Locating the share of P replaced by N that yields a desired volume per atom for Al4AsP3 (Amm2)

The aim is a volume per atom of 18.712 Å³ (tolerance 0.400 Å³) for Al4AsP3 (Amm2), to be reached by varying the share of P replaced by N. Calculations use PET-OMat-S in UPET 0.3.1. Runs can be carried out only at 0, 33.3, 66.7 and 100 %, with no intermediate settings.

At 100 %, the initial calculation yields 13.298 Å³.
The opening run at the edge of the range produced a value that is too low. With one side excluded, the search continues at 66.7 %, which yields 15.513 Å³.
A linear estimate from the last two points places the target near 19 %. We run the closest setting, 33.3 %, and obtain 18.456 Å³.
The search is complete after three runs, since this value matches the target within the tolerance.